Which of 9 crystals that contain fluorine has a band gap of 4.13 eV within 0.20 eV? The band gap is calculated with PBE+D3(BJ) in CP2K, one candidate at a time. Before the calculations, each structure was relaxed with PBEsol. The known mean atomic mass of the candidates is as follows:

```
candidate  structure  mean atomic mass (u)
MgZnF4        I4_1md                    28
K2GaAgF6       Fm-3m                    37
Al3GaF12       Im-3m                    24
AgF        rock salt                    63
MgZn3F8         Immm                    31
K2TlAgF6       Fm-3m                    50
NaAg3F4        Pm-3m                    53
Ag4Cl3F       P4/mmm                    70
SrPbF4        P4/mmm                    62
```

Among crystals that contain fluorine, a higher mean atomic mass has mostly gone with a smaller band gap in earlier results. The choice is guided by this. K2GaAgF6 comes first and gives 2.13 eV. This is too low, so a crystal with a lower mean atomic mass follows: Al3GaF12 (24 u), which gives 6.13 eV. A linear estimate from the last two results places the target at a mean atomic mass of about 30 u. The closest remaining candidate is MgZn3F8, at 31 u, which gives 4.07 eV. It is thus the crystal sought, identified after three runs.